We look for a mean nearest-neighbour distance of 2.5910 Å, within 0.0200 Å, among 12 crystals of space group Pmmm. The candidates are calculated one after the other with PBE, run in GPAW.

Each candidate comes with a known mean atomic mass, as listed here.

```
candidate  mean atomic mass (u)
CaCuSeO                   49.65
HfTaGa4                  106.39
TiAl2W                    71.42
TaW2Mo                   161.15
CaCuSO                    37.92
BaMgGa4                   73.42
AlCuGeAs2                 62.60
CaCuTeO                   61.81
Fe2PdPt                  103.30
TiAl                      37.42
CsSnI2Cl                 108.17
CsPbIF2                  101.00
```

A trend from earlier results guides the choice. Among crystals of space group Pmmm, those whose mean atomic mass is higher mostly have a mean nearest-neighbour distance that is larger. We start the search with TiAl2W and obtain 2.7237 Å. Too high. To bring the value down, we move to a lower mean atomic mass. The next candidate is CaCuSeO with 49.65 u, and it gives 2.3095 Å. From the last two points, a straight line gives a mean atomic mass of about 64.45 u for the target. We pick AlCuGeAs2, whose mean atomic mass of 62.60 u is nearest, and obtain 2.5902 Å. We are now within the tolerance, so this is the crystal the search was meant to find.